# Selecting among crystals of two elements by transverse speed of sound

The question to be answered is which of 12 crystals of two elements has a transverse speed of sound of 3.9 km/s, within 0.1 km/s. The transverse speed of sound is calculated for one candidate at a time with MACE-MPA-0 in MACE 0.3.16. The mean nearest-neighbour distance of each candidate is known from earlier calculations and is listed in the table below.

```
candidate   structure  mean nearest-neighbour distance (Å)
Ga4Co           Im-3m                               2.3932
CoRh            Fd-3m                               2.6398
Ni2Ir7          P-31m                               2.6650
NiPt3      Cu3Au type                               2.7448
VAg3       Cu3Au type                               2.9236
GaSn11             Cm                               3.0204
ScRh5          P6/mmm                               2.6562
PtMo3      Cu3Au type                               2.8085
MnCo3           P-6m2                               2.4637
TaMo2          I4/mmm                               2.7504
NbP4           P4/mmm                               2.2831
Nb2Ni          I4/mcm                               2.5927
```

For crystals of two elements, earlier results indicate that the transverse speed of sound is mostly lower where the mean nearest-neighbour distance is larger. This trend is used in choosing the next candidate.

1. The first candidate is NiPt3, and its transverse speed of sound is found to be 2.0 km/s.
2. This is too low, so a crystal with a smaller mean nearest-neighbour distance is taken next: NbP4, whose mean nearest-neighbour distance is 2.2831 Å. It gives 3.9 km/s.

The search is concluded here, as this crystal gives the required value.